This search goes through 15 crystals that contain vanadium to find a formation energy of -0.57 eV/atom within 0.02 eV/atom. The calculations use rSCAN in GPAW, one candidate at a time. We list the mean nearest-neighbour distance of the candidates in the table below. The values are taken from earlier calculations.

| candidate | structure | mean nearest-neighbour distance (Å) |
|---|---|---|
| Ta2VN3 | P-6m2 | 2.1608 |
| VRe | CsCl type | 2.6183 |
| VWGe4 | Pmc2_1 | 2.5683 |
| VMoGe4 | Pmc2_1 | 2.5699 |
| VSi2 | P6_422 | 2.4764 |
| VW2N3 | P-6m2 | 2.1363 |
| VGa2 | P6_422 | 2.5599 |
| VCr | CsCl type | 2.5088 |
| VMo | CsCl type | 2.6472 |
| VSi2 | I4/mmm | 2.5530 |
| V2GeC | R3m | 2.1724 |
| VC | rock salt | 2.0740 |
| TaVGe4 | Pmc2_1 | 2.5883 |
| VNiSi | half-Heusler | 2.3596 |
| V2GeC | P6_3/mmc | 2.1773 |

For crystals that contain vanadium, earlier results link the mean nearest-neighbour distance to the formation energy. Those with a larger mean nearest-neighbour distance mostly have a higher formation energy. The search makes use of this trend.

Candidate 1 is VSi2 (I4/mmm). Its formation energy is -0.37 eV/atom. The value lies above the target. The next choice is VSi2 (P6_422), with a smaller mean nearest-neighbour distance of 2.4764 Å. It gives -0.45 eV/atom. A linear estimate from the last two results places the target near a mean nearest-neighbour distance of 2.3615 Å. The closest remaining candidate is VNiSi, at 2.3596 Å, which gives -0.37 eV/atom. VNiSi does not follow the rule of thumb, as its result moved away from the target. Other factors besides the mean nearest-neighbour distance play a role. Since the value is too high, V2GeC (P6_3/mmc) is taken next for its smaller mean nearest-neighbour distance of 2.1773 Å. The result is -0.57 eV/atom. This value is within the tolerance. The search ends with this crystal, after four runs.